The question is which of 9 crystals of space group I4_1/a that contain oxygen has a maximum atomic spin moment of 3.5 μB, within 0.1 μB. The maximum atomic spin moment is calculated with PBE+U in VASP, one candidate at a time. The volume per atom of each candidate is known from earlier calculations and is listed in the following table.

```
candidate  volume per atom (Å³)
V2ZnO4                    11.24
ScFe2O4                   10.84
MgV2O4                    11.23
LuMn2O4                   11.13
BiVO4                     13.17
La2V2O7                   12.95
ZnNi2O4                   10.23
V2HgO4                    12.75
V2CdO4                    12.42
```

In earlier results for crystals of space group I4_1/a that contain oxygen, the maximum atomic spin moment mostly falls as the volume per atom rises, and this relation guided which candidate came next.

The search begins with V2CdO4, which gives 1.9 μB. This is too low, so a crystal with a smaller volume per atom is taken next: LuMn2O4, with a volume per atom of 11.13 Å³. It gives 3.5 μB. This crystal is therefore the one that was sought, and the search ended there.